Searching among crystals of space group Pmm2 for a target maximum zone-centre phonon frequency without LO shift

The aim here is to identify, among 9 crystals of space group Pmm2, a crystal whose maximum zone-centre phonon frequency without LO shift equals 237 cm⁻¹ within 10 cm⁻¹. Candidates are calculated one after another with LDA in CP2K. The bulk modulus of each candidate is known from earlier calculations and is listed below.

| candidate | bulk modulus (GPa) |
|---|---|
| GaIn3Sb2As2 | 54.1 |
| GaInSbP | 61.8 |
| GaInSbAs | 56.8 |
| In4Sb3P | 51.0 |
| Si7Sn | 87.9 |
| AlGaIn2Bi2As2 | 52.2 |
| HgPb3Te3S | 40.6 |
| SiGe2Pb | 62.1 |
| GaInSbN | 79.6 |

For crystals of space group Pmm2, earlier results suggest that a higher bulk modulus usually accompanies a higher maximum zone-centre phonon frequency without LO shift, and the candidates are chosen with this in mind.

1. The first candidate is Si7Sn, for which the maximum zone-centre phonon frequency without LO shift comes out as 507 cm⁻¹.
2. The result lies above the target. A candidate with a lower bulk modulus is therefore selected, namely GaIn3Sb2As2, at 54.1 GPa, and its calculation yields 229 cm⁻¹.

This crystal thus satisfies the criterion, and the search ends here.